# Picking one of the crystals that contain cobalt by its maximum zone-centre phonon frequency without LO shift

Among 9 crystals that contain cobalt, find one with a maximum zone-centre phonon frequency without LO shift of 640.5 cm⁻¹ (tolerance 20.0 cm⁻¹). Calculations: SevenNet-l3i5 in SevenNet, one candidate per run.

Each candidate's mean nearest-neighbour distance, from earlier calculations:

| candidate | mean nearest-neighbour distance (Å) |
|---|---|
| InCoO3 (cubic perovskite) | 2.009 |
| Al6CoCu2Ag (P3m1) | 2.453 |
| HfCo4Mo (F-43m) | 2.517 |
| NbCo2Ru (P4/mmm) | 2.652 |
| TlFeCo2 (Heusler) | 2.619 |
| CoPd2PtSi4 (Pm) | 2.371 |
| AlFe2Co4Si (P4/nmm) | 2.434 |
| AlCo (CsCl type) | 2.472 |
| MnCoB8 (P2/m) | 1.779 |

Earlier results for crystals that contain cobalt show that a larger mean nearest-neighbour distance mostly goes with a lower maximum zone-centre phonon frequency without LO shift, which guides the choice here.

Starting with AlCo: 298.5 cm⁻¹.

Too low. A smaller mean nearest-neighbour distance should help, so the next candidate is InCoO3, with a mean nearest-neighbour distance of 2.009 Å. It gives 631.0 cm⁻¹.

So this one matches 640.5 cm⁻¹, and the search ends here.